### Finding the right biaxial strain in the (001) plane for a chosen volume per atom in CdGeAs2 (I-42d)

The aim is to find the biaxial strain in the (001) plane that gives CdGeAs2 (I-42d) a volume per atom of 26.519 Å³, within 0.010 Å³. This is worked out with a series of calculations using MACE-MPA-0 in MACE 0.3.16. Results can be obtained for -0.75, 0, +0.75 and +1.5 % and nothing in between.

The search opens at 0 %, with a result of 26.336 Å³. Physics gives a clear hint here, since stretching a crystal usually gives it more volume. As the value so far is too low, the next step is +0.75 %, which yields 26.432 Å³. A linear estimate from the last two runs points to about +1.43 %. The nearest setting we can use is +1.5 %, and it gives 26.520 Å³. With 26.520 Å³ at +1.5 %, the target is met after three runs.